In this example we had 13 crystals that contain germanium and wanted to find one with a minimum direct gap of 1.915 eV, within 0.100 eV. We calculated the minimum direct gap with PBEsol in VASP, one candidate at a time. Before starting, we collected the formation energy of every candidate from earlier calculations, as shown in the following table.

```
candidate,structure,formation energy (eV/atom)
Cu2GeS3,Cc,-0.37
Ge2Bi2O7,Fd-3m,-1.56
GeSn5N8,F-43m,0.05
KAlGeO4,P31c,-2.34
Ge3N4,I-43d,-0.16
GeSnO4,P321,-1.48
MgCdGe2O6,Pmn2_1,-1.81
HfSi2Ge4SnO16,C2/m,-2.19
Zr2SiGeO8,I-4,-2.95
Tl6SiGeF14,Cmmm,-2.29
LiGeBSe4,I-4,-0.43
TaAlGe2O6,P4/mmm,-2.06
NaLaGe2O6,I-42m,-2.24
```

We used a trend seen in earlier results for crystals that contain germanium: those with a higher formation energy mostly had a smaller minimum direct gap. This guided which candidate we picked. The first candidate was GeSnO4, and its minimum direct gap came out as 2.268 eV. We were above the target. Following the rule of thumb, we tried LiGeBSe4, whose formation energy of -0.43 eV/atom is higher. The result was 2.133 eV. This was too high, so next we chose a crystal with a higher formation energy: Ge3N4, whose formation energy is -0.16 eV/atom. It gave 1.916 eV. Its result fell within the tolerance of the target, and we ended the search after three runs.